Biaxial strain in the (110) plane as a control on the band gap of Ti2CO2 (I-4m2)

The question here concerns Ti2CO2 (I-4m2): for what biaxial strain in the (110) plane is its band gap equal to 0.866 eV, within 0.005 eV? I address it with PBE+D3(BJ), as implemented in VASP. The available data are limited to the settings -2.4, -1.2, 0, +1.2 and +2.4 %.

The first run, at -2.4 %, gives 0.816 eV. I began at one end of the range of settings, and the result there was too low. All remaining candidates lie on the opposite side, so the second run uses -1.2 %. It gives 0.863 eV. This lies within the tolerance of the target, so I end the search here, after two runs.